Finding the biaxial strain in the (0001) plane that gives Si2SnC3 (P3m1) the wanted volume per atom

Task: find the biaxial strain in the (0001) plane at which the volume per atom of Si2SnC3 (P3m1) reaches 12.6 Å³, within 0.1 Å³. Each trial is a revTPSS calculation in VASP. Runs can only be set up at the following settings: -3, -2, -1 and 0 %.

The first run, at -3 %, gives 11.9 Å³. So far the result is too low, and it is known that stretching a crystal usually gives it more volume. The search therefore continues with -1 % and obtains 12.3 Å³. The last two runs, joined by a straight line, point to about +0.5 %. At 0 %, the nearest setting available, the result is 12.6 Å³. Since this is within the tolerance, no further runs are needed. In total the search took three runs.